Finding the share of S replaced by Te that gives GeS2 (I-42d) a chosen distance to the site's neighbours

At which share of S replaced by Te does the distance to the site's neighbours of GeS2 (I-42d) come to 2.558 Å, within 0.006 Å? We determine this with r2SCAN in the unnamed plane-wave code. Only the settings 0, 3.12, 5 and 12.5 % are open to calculation.

The search begins at 3.12 %, where the result is 2.539 Å. To find the direction from a value that is too low, we add a run at 0 %, which yields 2.228 Å. The last step goes the wrong way, so we turn to 5 %, on the other side, and obtain 2.546 Å. The last step goes the right way but not far enough, so we continue to 12.5 % and obtain 2.562 Å. This lies within the tolerance of the target, so the search ends. By interpolation, we estimate that exactly 2.558 Å lies at about 10.62 %.

The runs described so far appear in the following table in the order of their completion.

```
share replaced (%),mean distance to neighbours (Å)
3.12,2.539
0,2.228
5,2.546
12.5,2.562
```